## Finding the biaxial strain in the (0001) plane that gives Nb2C (CdI2 type) a desired density

For Nb2C (CdI2 type), we searched for the biaxial strain in the (0001) plane that brings the density to 7.825 g/cm³, allowing a deviation of 0.010 g/cm³, using PBEsol as implemented in the unnamed code. Runs are available at -1, -0.5, 0, +0.5 and +1 % and at no other settings.

At 0 %, the starting point, the result is 7.927 g/cm³. The value so far is too high. Since stretching a crystal usually lowers its density, the next run moved to +1 %, which gave 7.818 g/cm³. This is within the tolerance of the target value, so the search ends here after two runs. By interpolation between the runs, the setting for exactly 7.825 g/cm³ is about +0.936 %.